The search covers 12 crystals that contain tellurium for a formation energy of −0.71 eV/atom, within 0.08 eV/atom. Each candidate is run separately with PBE+D3(BJ) in SIESTA. Earlier calculations already provide the volumes per atom of the candidates, shown here:

| candidate | volume per atom (Å³) |
|---|---|
| MgZnCdHgTe4 (I-4) | 33.0 |
| BaLiTeF (P4/nmm) | 24.2 |
| Ga2In2TeSe3 (P3m1) | 28.3 |
| Ga3InTe4 (P3m1) | 31.1 |
| MgZn3Te2S2 (P3m1) | 25.1 |
| BaAgTeF (P4/nmm) | 24.5 |
| Ga4TeSe3 (Cm) | 26.0 |
| Hg6Te4SeS (C222) | 32.6 |
| BaAuTeF (P4/nmm) | 23.9 |
| Hg4TeSe3 (P-43m) | 31.0 |
| Cd3TeSeS (Cm) | 29.6 |
| ZnCdHgTe3 (P3m1) | 33.5 |

For crystals that contain tellurium, earlier results suggest that the formation energy is mostly higher where the volume per atom is larger, so the choice follows the volume per atom. First up is Ga3InTe4, at −0.30 eV/atom. This is too high. The next candidate should have a smaller volume per atom. Cd3TeSeS, at 29.6 Å³, gives −0.50 eV/atom. A straight line through the last two results puts the target at a volume per atom of about 28.0 Å³. Of those left, Ga2In2TeSe3 comes nearest (28.3 Å³) and gives −0.43 eV/atom. Ga2In2TeSe3 breaks the rule of thumb and moves away from the target. Since volume per atom is not all that counts, the search goes on. To come down, the next choice is Ga4TeSe3, whose volume per atom of 26.0 Å³ is smaller. It gives −0.51 eV/atom. To come down, the next choice is MgZn3Te2S2, whose volume per atom of 25.1 Å³ is smaller. It gives −0.67 eV/atom. The result meets the target of −0.71 eV/atom, which ends the search with this crystal.